Lattice parameter c of LaLuAl2O6 (I-42m) as a function of pressure

Aim: find the pressure at which LaLuAl2O6 (I-42m) has a lattice parameter c of 7.555 Å, within 0.003 Å. Method: SevenNet-0, run in SevenNet. The available settings are 0, 1.5, 3 and 6 GPa, and no others.

The first run, at 1.5 GPa, gives 7.569 Å. 6 GPa is tried next because the value so far is too high and pressure usually shortens the lattice parameters. The result is 7.530 Å. On a linear estimate the target lies at about 3.1 GPa. The nearest setting that can be used is 3 GPa. It gives 7.556 Å. That is within the tolerance, so the search ends here.